# Share of V replaced by Cr needed for a given formation energy in TaVC2 (P-6)

The aim is to find the share of V replaced by Cr at which TaVC2 (P-6) has a formation energy of -0.0475 eV/atom, within 0.0070 eV/atom. Method: PET-OMat-S in UPET 0.3.1. Calculations can be done at 0, 33.3, 66.7 and 100 % and at no other setting.

First run: 33.3 %, result -0.0260 eV/atom. That is too high, and one run does not show which way to go. A second run at 100 % gives 0.1215 eV/atom.

That step made things worse. At 0 %, on the opposite side, the result is -0.0616 eV/atom. No setting meets the target. 0 % and 33.3 % are neighbours, and the target lies between their results, but neither is within the tolerance. The closest is 0 %, with -0.0616 eV/atom. A straight line between the two results reaches -0.0475 eV/atom at about 13 %.